Finding the biaxial strain in the (0001) plane that gives Al5As2P3 (R3m) a wanted density

At which biaxial strain in the (0001) plane does the density of Al5As2P3 (R3m) reach 2.749 g/cm³, within 0.009 g/cm³? To answer this, calculations with PBEsol in VASP are run at several settings. For this question we are restricted to runs at 0, +1.5, +3 and +4.5 %.

We begin at 0 %, where the calculation yields 2.929 g/cm³. The result up to this point is too high. It is known that stretching a crystal usually lowers its density, so the setting has to be shifted accordingly, and with +1.5 % the calculation gives 2.866 g/cm³. Drawing a straight line through the two latest results, we expect the target near +4.3 %. We therefore run at +4.5 %, the closest setting available, and obtain 2.744 g/cm³. This lies within the tolerance of the target, so the search ends here.